Screening crystals of two elements for a given volume per atom

Which of 10 crystals of two elements has a volume per atom of 25.029 Å³, within 0.500 Å³? We answer this by calculating the volume per atom of one candidate after another with PBE in VASP.

Below, each candidate is listed with its known mean atomic mass.

<table>
<tr><th>candidate</th><th>structure</th><th>mean atomic mass (u)</th></tr>
<tr><td>GaN</td><td>zinc blende</td><td>41.9</td></tr>
<tr><td>ScAl3</td><td>Cu3Au type</td><td>31.5</td></tr>
<tr><td>Fe2Ni</td><td>Cmmm</td><td>56.8</td></tr>
<tr><td>GeS2</td><td>Fdd2</td><td>45.6</td></tr>
<tr><td>CoRh</td><td>Imma</td><td>80.9</td></tr>
<tr><td>Si3Pb</td><td>P3m1</td><td>72.9</td></tr>
<tr><td>CO2</td><td>P6_3/mmc</td><td>14.7</td></tr>
<tr><td>In2Au</td><td>R3m</td><td>142.2</td></tr>
<tr><td>NaF</td><td>CsCl type</td><td>21.0</td></tr>
<tr><td>W3Mo5</td><td>Im-3m</td><td>128.9</td></tr>
</table>

For crystals of two elements, earlier results indicate that the volume per atom is mostly larger where the mean atomic mass is higher. This trend guides the search.

The first candidate is Fe2Ni, with a calculated volume per atom of 11.486 Å³. To raise the result, we select In2Au, with a higher mean atomic mass of 142.2 u. Its value is 25.187 Å³. This crystal is therefore the one sought, found after two runs.